### A crystal of the required band gap among crystals of space group R3

The target was a band gap of 3.765 eV, with a tolerance of 0.100 eV, and the candidates were 9 crystals of space group R3. Each run used PBEsol in VASP and covered a single candidate.

The table below lists the mean nearest-neighbour distance of each candidate, taken from earlier calculations.

```
candidate   mean nearest-neighbour distance (Å)
Li7SbO6                                   1.921
LuAlGa2Se6                                2.536
AlIn6Sb7                                  2.769
Li2ZrMoO6                                 1.938
ZnSiBi2O6                                 1.935
MgZn5Se6                                  2.452
Ti2MnCrO6                                 1.942
LuScAlInO6                                1.996
ScAl2GaSe6                                2.540
```

The choice was guided by earlier results for crystals of space group R3: among them, a larger mean nearest-neighbour distance mostly came with a smaller band gap. The first candidate was MgZn5Se6, whose band gap came out as 1.418 eV. The last value fell short of the target, so Li7SbO6, with its smaller mean nearest-neighbour distance of 1.921 Å, was calculated next, giving 3.712 eV. This crystal fell within the tolerance, so the search was complete after two runs.